We search among 11 crystals that contain calcium for one with a maximum zone-centre phonon frequency without LO shift of 333 cm⁻¹ within 20 cm⁻¹, computing one candidate after the other with PET-OMat-S in UPET.

Earlier calculations give the volume per atom of each candidate, as the following table lists.

| candidate | structure | volume per atom (Å³) |
|---|---|---|
| CaCuBi | P6_3mc | 24.4 |
| CaHfPt10 | P6/mmm | 18.1 |
| BaCa2S3 | P-3m1 | 26.6 |
| Ca3Mn2O8 | R-3m | 12.8 |
| CaPd2 | cubic Laves | 19.3 |
| BaCaHf2O6 | P4/mmm | 14.3 |
| Ca3SiS | P3m1 | 29.1 |
| CaLiBi | P4/nmm | 26.9 |
| CaAl4As4Se | R3m | 25.5 |
| CaHfNi4Si4 | C2/m | 14.4 |
| Ca2GaCuSe4 | I-42m | 28.7 |

To choose candidates, we use a trend from earlier results: among crystals that contain calcium, a larger volume per atom mostly comes with a lower maximum zone-centre phonon frequency without LO shift.

The first candidate is CaAl4As4Se, and its maximum zone-centre phonon frequency without LO shift comes out as 384 cm⁻¹. Since the value is too high, we choose CaLiBi, with a larger volume per atom of 26.9 Å³, and obtain 346 cm⁻¹. With this the target 333 cm⁻¹ is reached, and this crystal is our answer. The search uses two runs.